We want a minimum direct gap of 6.178 eV for SiGeO4 (C2), within 0.010 eV. The setting to change is the biaxial strain in the (001) plane. All runs are HSE06@PBE calculations in GPAW. Before these calculations, all structures had been relaxed with PBE. We can only run the calculation at 0, +1.5, +3 and +4.5 %. No other settings are available.

The first setting is 0 %. It gives 6.228 eV.

We started at an extreme setting. The value there is too high. This leaves settings on one side only. Next comes +1.5 %, with a result of 6.177 eV. It is within the tolerance. So two runs were enough to reach the target.